Finding the thickness of a hydrogen-capped film with (111) faces that gives Si (diamond) a chosen band gap

This section describes a search: at which thickness of a hydrogen-capped film with (111) faces does the band gap of Si (diamond) come to 0.88 eV, within 0.01 eV? The calculations were done with LDA (VWN), using FLEUR MaX-R8.1. The crystal structures had been relaxed with PBEsol before these calculations. Keep in mind that calculations can be run only at 9.4, 12.6, 15.7 and 18.8 Å, so the answer has to be one of these settings.

The search begins at 9.4 Å, with a result of 1.02 eV. Because the first run already sat at the end of the range and came out too high, every remaining setting lies on one side of it. We therefore continued with 15.7 Å and obtained 0.79 eV.

The runs at 9.4 Å and 15.7 Å fall on either side of the target. We therefore run at 12.6 Å, between them, and get 0.88 eV. With this result inside the tolerance, the search is complete. It took three runs in total.